Screening crystals of space group F-43m for a target formation energy

Using PBE in VASP, we look for a crystal with a formation energy of -0.75 eV/atom, within 0.10 eV/atom, among 10 crystals of space group F-43m. The candidates are calculated one by one.

The table below lists the mean nearest-neighbour distance for each candidate, taken from earlier calculations.

```
candidate   mean nearest-neighbour distance (Å)
CsRbVF6                                  2.1652
MnZnBe4                                  2.2657
LiInCdNi                                 2.7699
TaAlWMo                                  2.7639
Al5AgSe8                                 2.5070
SrZrTiSnO6                               2.1605
BaLiPrTeO6                               2.1333
FeCoCuPb                                 2.6789
Li2InTl                                  3.0389
TiCo4W                                   2.4711
```

We pick candidates with one trend in mind. In earlier results for crystals of space group F-43m, a larger mean nearest-neighbour distance mostly came with a higher formation energy.

1. We start with BaLiPrTeO6. Its formation energy is -2.21 eV/atom.
2. The result is below the target. We therefore pick a crystal with a larger mean nearest-neighbour distance, Al5AgSe8 (2.5070 Å), and get -0.74 eV/atom.

This is within the tolerance, so this crystal is the one we were looking for.